### On the choice of biaxial strain in the (001) plane for a specified strain normal to the plane in GaP (zinc blende)

We determine the biaxial strain in the (001) plane for which the strain normal to the plane of GaP (zinc blende) comes to -2.1 %, within 0.2 %, by a sequence of calculations with PBEsol in VASP. At settings other than -2.4, -1.2, +1.2 and +2.4 %, no runs could be done.

The calculation at +1.2 % serves as a starting point and gives -1.1 %. It is known that a crystal that is stretched in a plane usually gets thinner across it. With the current value too high, the search therefore moves to +2.4 %, where the result is -2.2 %. This lies within the tolerance, and the search ends after two runs.